For TaNb2AsO10 (Pm), the pressure giving a lattice parameter c of 12.5498 Å, within 0.0100 Å, is located through PBEsol calculations in VASP 6.6.1. The available settings are limited to 0, 4, 8, 12 and 16 GPa. No other values can be run.

Starting at 0 GPa gives 12.6951 Å.

The current value is too high, and pressure usually shortens the lattice parameters. The search therefore moves to 8 GPa. The result there is 12.5825 Å.

A straight-line estimate gives about 10.3 GPa. The nearest setting, 12 GPa, yields 12.5430 Å.

This is close enough to 12.5498 Å. The search is complete.

Below, the runs appear in the order in which they were made, with their results.

```
pressure (GPa)    c (Å)
0               12.6951
8               12.5825
12              12.5430
```